# Matching a target electron affinity within sheets that contain sulfur

This report follows a search among 10 sheets that contain sulfur. The target is an electron affinity of 4.6 eV within 0.1 eV, and we calculate each candidate with HSEsol in VASP. The crystal structures come from an earlier relaxation with PBEsol. The candidates and their band gaps, known from earlier calculations, appear in the table.

```
candidate     band gap (eV)
Zr3SnS8               0.769
Hf4Se3S5              1.345
W3MoS8                2.377
WS2                   2.478
SiSnSe2S2             1.208
InS                   2.857
NbReMo2S8             2.220
HfS3                  1.848
ZrS3                  1.907
GeSn3TeSe4S3          0.920
```

The search relies on earlier results for sheets that contain sulfur, in which a larger band gap mostly comes with a smaller electron affinity. Our first calculation, for SiSnSe2S2, yields an electron affinity of 5.4 eV. The last value lies above the target, so the next candidate needs a larger band gap. We choose HfS3 (1.848 eV), which gives 4.7 eV. With this result the crystal matches 4.6 eV, and the search stops after two runs.